The question here is at which pressure the mean nearest-neighbour distance of TaNbO4 (Cmmm) reaches 1.9932 Å, within 0.0020 Å. It is answered with PBE calculations in GPAW 26.7.0. Calculations for this entry are available only at 0, 4, 8 and 12 GPa.

A first calculation at 4 GPa returns 2.0153 Å. The value so far is too high, and since pressure usually brings the atoms closer together, the next setting to try is 12 GPa, which gives 1.9923 Å. This result lies within the tolerance, and the search ends. Between the runs, the value should pass through exactly 1.9932 Å at about 11.69 GPa.